Which of 8 crystals of space group R-3 that contain oxygen has a lattice parameter a of 4.715 Å, to within 0.020 Å? To answer this, the lattice parameter a is calculated candidate by candidate with PBE, using the unnamed code.

For every candidate the mean atomic mass is known in advance, and it is given in the table below.

```
candidate  mean atomic mass (u)
FeAgC2O6                   28.4
ZnFeC2O6                   24.1
MnNiO3                     32.3
Ga2O3                      37.5
Lu4Ti3O12                  54.5
CdSnO3                     55.8
Ga3InO6                    42.0
MgSiO3                     20.1
```

For crystals of space group R-3 that contain oxygen, earlier results indicate that a higher mean atomic mass mostly comes with a larger lattice parameter a, so the next candidate is picked accordingly. The first candidate is FeAgC2O6, for which the lattice parameter a comes out as 4.842 Å. Since the result lies above the target, we turn to a crystal with a lower mean atomic mass, namely ZnFeC2O6 at 24.1 u. It gives 4.720 Å. Since the value falls inside the tolerance, the search ends here with this crystal as the one sought.